### Tuning the ionisation energy of CdTe (wurtzite) by thickness of a film with (11-20) faces

We seek the thickness of a film with (11-20) faces for which the ionisation energy of CdTe (wurtzite) equals 5.56 eV within 0.01 eV. The calculations are done with PBEsol using the unnamed code. Calculations could be carried out at 4.6, 6.9, 9.2 and 11.5 Å and at no other settings.

At 9.2 Å, the calculation yields 5.42 eV.

The value falls short of the target. A second run at 11.5 Å is needed to find the direction. It yields 5.36 eV.

The result moved away from the target. We switch to 6.9 Å, on the opposite side. This gives 5.48 eV.

The result moved toward the target but fell short. We continue to 4.6 Å. This gives 5.56 eV.

The tolerance is met, and the search stops after four runs.

The following table repeats each run from the text above in sequence.

```
thickness (Å),ionisation energy (eV)
9.2,5.42
11.5,5.36
6.9,5.48
4.6,5.56
```